Search among films with (11-20) faces for a prescribed ionisation energy

Which of 13 films with (11-20) faces has an ionisation energy of 5.1 eV within 0.1 eV? To answer this, the ionisation energy was calculated candidate by candidate using PW91 in GPAW. Structural relaxation was carried out beforehand with PBEsol. The candidates and their band gaps, as obtained in earlier calculations, are as follows.

| candidate | crystal structure | film | band gap (eV) |
|---|---|---|---|
| In3AsP2(11-20) | P3m1 | 10.5 Å | 1.0 |
| GaInAsP(11-20) | P3m1 | 4.1 Å | 1.9 |
| ScGaN2(11-20) | P3m1 | 10.1 Å | 2.0 |
| GeTe(11-20) | R3m | 10.4 Å | 0.5 |
| Zn2SeS(11-20) | R3m | 5.8 Å | 2.2 |
| Al2SbP(11-20) | R3m | 4.1 Å | 1.9 |
| ZnCdHgSe3(11-20) | P3m1 | 8.4 Å | 1.2 |
| ZnHgSeS(11-20) | R3m | 6.1 Å | 1.4 |
| Si2GeC(11-20) | R3m | 3.5 Å | 0.8 |
| AlBN2(11-20) | P3m1 | 5.7 Å | 2.4 |
| AlGaO3(11-20) | R-3 | 4.9 Å | 2.1 |
| MgTiNi2Bi2(11-20) | R3m | 4.3 Å | 0.3 |
| GaInBP3(11-20) | P3m1 | 3.7 Å | 1.7 |

Among films with (11-20) faces, a larger band gap has mostly gone with a higher ionisation energy in earlier results, and the selection was made accordingly.

For Al2SbP(11-20), the first candidate, the calculated ionisation energy is 5.4 eV. To lower the result, a candidate with a smaller band gap was selected: GaInBP3(11-20), with 1.7 eV. It gives 5.4 eV. Since the value exceeds the target, ZnCdHgSe3(11-20) was taken next because of its smaller band gap of 1.2 eV. The result is 5.6 eV. Contrary to the expected trend, the result for ZnCdHgSe3(11-20) is further from the target. The band gap is therefore not all that counts. Further candidates were calculated. Since the value exceeds the target, Si2GeC(11-20) was taken next because of its smaller band gap of 0.8 eV. The result is 4.9 eV. A straight line through the last two points reaches the target at a band gap of about 0.9 eV. Among the candidates not yet calculated, In3AsP2(11-20) (1.0 eV) is closest and yields 5.1 eV. With this result within the tolerance, the search is complete. It required five runs.